### Volume per atom of AgAu (P4/mmm) as a function of strain along [100] under uniaxial stress

The strain along [100] under uniaxial stress is varied until the calculated volume per atom of AgAu (P4/mmm) comes within 0.01 Å³ of 17.82 Å³. All runs use MACE-MPA-0 in MACE. The setting can take only the values -3, -1.5, 0, +1.5 and +3 %, and no others are available for calculation.

The search begins at 0 %, where the result is 17.97 Å³. At this stage the result was too high. It is known that stretching a crystal usually gives it more volume. Accordingly, the search moved to -1.5 %, where the calculated value was 17.90 Å³. A linear estimate from the last two runs places the target near -3.2 %. The closest available setting is -3 %, which gives 17.82 Å³. This satisfies the tolerance. In total the search comprised three runs.